Looking for the biaxial strain in the (110) plane that puts the minimum direct gap of AgGaS2 (I-42d) at 1.42 eV to within 0.01 eV, using vdW-DF calculations in SIESTA 5.4.2. The structures used here were relaxed with HSE06 first. The available settings are limited to -1.6, -0.8, 0, +0.8 and +1.6 %, and the answer must be sought among these.

At 0 % the first run comes out at 1.39 eV. That is too low, and one run doesn't show which way to go, so we tried -0.8 % next. It gives 1.42 eV. This falls within the tolerance of the target, and the search ends after two runs.